For Ti3Al (P6_3/mmc), the biaxial strain in the (0001) plane is changed until the maximum zone-centre phonon frequency without LO shift is 283.80 cm⁻¹, within 0.80 cm⁻¹. All runs are done with MACE-MPA-0 in MACE. Only the values -2.25, -1.5, -0.75 and 0 % can be sampled in the calculations.

A first run at 0 % yields 266.72 cm⁻¹.

Run one used the outermost setting, and the value came out too low. The remaining settings are all on one side. The search moved to -1.5 %. This run gave 271.45 cm⁻¹.

Not far enough yet. Continuing in the same direction, the run at -2.25 % gives 283.56 cm⁻¹.

This result lies close enough to the target of 283.80 cm⁻¹. The search stops after three runs.